# Which of the crystals that contain gold has the wanted density

Task: among 10 crystals that contain gold, identify one whose density is 6.7 g/cm³ to within 0.3 g/cm³. The density is obtained with PBE calculations in VASP 6.6.1, one crystal at a time. The table gives the known mean atomic mass of each candidate.

| candidate | mean atomic mass (u) |
|---|---|
| Mn2InAu (P4/mmm) | 105 |
| KAuS5 (Ibam) | 57 |
| Au2P3TeI2 (Pm) | 109 |
| K2AuP (Cmcm) | 77 |
| AgAuO (half-Heusler) | 107 |
| Cs2AuPtO6 (Fm-3m) | 75 |
| InAuP2 (P-4m2) | 93 |
| AuPd (I4/mmm) | 152 |
| ZnAu (NiAs type) | 131 |
| Na3AuI4 (R-3m) | 97 |

Earlier results for crystals that contain gold show that those with a higher mean atomic mass mostly have a higher density. This guides the choice. The calculation for ZnAu, taken first, gives 11.4 g/cm³. Too high. We therefore take InAuP2, whose mean atomic mass is lower (93 u), and obtain 6.7 g/cm³. This is the crystal we were looking for, so the search ends here.